We have 13 crystals of space group Pmn2_1. We want one with a formation energy of −0.4914 eV/atom, give or take 0.0700 eV/atom. Each candidate is calculated separately with PBE+D3(BJ) in VASP 6.6.1.

We start from what earlier calculations give us. That is the mean nearest-neighbour distance of every candidate, listed below.

```
candidate   mean nearest-neighbour distance (Å)
Bi2S2ICl                                   2.77
AlHO2                                      1.36
NbAsO4                                     1.85
InAuSbCl                                   2.60
GaInSe2                                    2.51
TaIrS4                                     2.39
Sb4Se5S                                    2.66
CuSbCl2F2                                  2.17
NbBiSe4                                    2.61
WMoTeS3                                    2.45
TaIrTe4                                    2.70
ScNbTe2Se2                                 2.68
BiSbS2I2                                   2.77
```

Among crystals of space group Pmn2_1, earlier results link the two properties. A larger mean nearest-neighbour distance mostly comes with a higher formation energy. That guides the next choice. We start with Sb4Se5S. The result is −0.2831 eV/atom. Too high. We move to GaInSe2, whose mean nearest-neighbour distance is smaller at 2.51 Å. That gives −0.5050 eV/atom. That result falls inside the tolerance. The search ends here with this crystal, after two runs.